Candidates: 10 crystals that contain yttrium. The electronic permittivity of each is calculated in turn with PBEsol in the unnamed code until one reaches 5.1 within 0.2.

Known band gaps of the candidates, from earlier calculations, are as follows.

| candidate | structure | band gap (eV) |
|---|---|---|
| Y2O3 | P-3m1 | 4.134 |
| YAlCO | P6_3mc | 1.346 |
| LiYO2 | P6_3/mmc | 3.362 |
| LaYAl2O6 | Imm2 | 4.109 |
| YClO | P4/nmm | 4.857 |
| YScAlGaN4 | Cm | 1.228 |
| Y3InO6 | Pc | 3.613 |
| LuYGa2O6 | Imm2 | 3.718 |
| YCuO2 | R-3m | 2.586 |
| Y3Al2GaIn2N8 | Cm | 1.261 |

The choice of candidate follows a trend seen in earlier results for crystals that contain yttrium. There, a larger band gap mostly comes with a lower electronic permittivity.

Y2O3 is calculated first. Its electronic permittivity is 4.5.

The last value is too low. Moving to a smaller band gap, the next candidate is LuYGa2O6, with 3.718 eV. It gives 4.6.

By a linear estimate from the last two results, the target lies at a band gap near 1.638 eV. YAlCO, at 1.346 eV, is the closest remaining candidate and gives 7.5.

A straight line through the last two results places the target at a band gap of about 3.309 eV. Of the remaining candidates, LiYO2 is nearest, at 3.362 eV, and gives 3.5.

From a straight line through the two latest results, the target corresponds to a band gap of about 2.556 eV. The next candidate is YCuO2, at 2.586 eV, with a result of 5.1.

The target of 5.1 is met by this crystal, and the search stops here.